### Target transverse strain of ZnSnSbAs (R3m): determination of the required strain along [1-100] under uniaxial stress

At which strain along [1-100] under uniaxial stress does the transverse strain of ZnSnSbAs (R3m) come to -0.38 %, within 0.05 %? This is answered by PET-OMAD-S calculations carried out in UPET 0.3.1. Calculations can be carried out only at -2, -1, +1 and +2 %.

The first run, at +2 %, gives -0.54 %. It is known that a crystal that is stretched in one direction usually shrinks across it. With the current value too low, -1 % was therefore chosen next, and 0.26 % was obtained. The linear estimate based on the last two runs is +1.4 %. Taking the nearest available setting, +1 %, yields -0.28 %. No setting meets the target. The target of -0.38 % lies between the results for the neighbouring settings +1 % and +2 %, but neither result is within the tolerance. The closest is +1 %, with -0.28 %. A straight-line interpolation between the two reaches the target at about +1.4 %.